## Screening crystals that contain tin for a given effective electron mass

To find which of 11 crystals that contain tin has an effective electron mass of 0.73 mₑ within 0.02 mₑ, I calculated the candidates one by one with PBE in CP2K. From earlier calculations, I have the following values of minimum direct gap for the candidates.

```
candidate                  minimum direct gap (eV)
Na4SnO4 (P-1)                                2.214
Sc2ZnSnO6 (P-6m2)                            0.350
NaLaSn2O6 (Amm2)                             1.413
HfSnO3 (cubic perovskite)                    1.751
HfSi2SnO8 (P3)                               3.401
Rb2SnF6 (P-3m1)                              5.027
GeSnO4 (P6_3)                                2.273
Si3SnC4 (R3m)                                2.117
GeSnSe4 (I-4)                                1.423
ZrHfSn2O8 (I-4)                              3.005
HfSn2Pb3O9 (Cmmm)                            2.305
```

To choose among the candidates, I relied on earlier results for crystals that contain tin: in these, the effective electron mass is mostly larger where the minimum direct gap is larger.

Starting with Sc2ZnSnO6, I obtain 0.37 mₑ. To raise the result, I turned to Si3SnC4, which has a larger minimum direct gap of 2.117 eV. Its result is 0.30 mₑ. The result of Si3SnC4 departs from the expected trend and moves away from the target, so more than the minimum direct gap is involved. The search went on. To raise the result, I turned to Rb2SnF6, which has a larger minimum direct gap of 5.027 eV. Its result is 0.72 mₑ. This crystal is therefore the one I was looking for.